Here is our question. At which strain along [0001] under uniaxial stress does the maximum atomic spin moment of Co2Ir (CdI2 type) reach 1.39 μB, within 0.01 μB? We answer it with LDA calculations in SIESTA. Keep in mind that only a few settings are available. They are -2.4, -1.2, 0, +1.2 and +2.4 %.

At 0 %, the first calculation yields 1.35 μB.

We are too low. A single run cannot show the right direction. The second run, at -2.4 %, gives 1.28 μB.

Let us use a straight line through the last two results. It suggests about +1.4 %. The closest setting we can run is +1.2 %. The result there is 1.39 μB.

This result is within the tolerance. No more runs are needed.

The next table repeats each run from the steps above. The rows follow the order of the runs.

```
strain (%)  max. spin moment of an atom (μB)
0                                       1.35
-2.4                                    1.28
1.2                                     1.39
```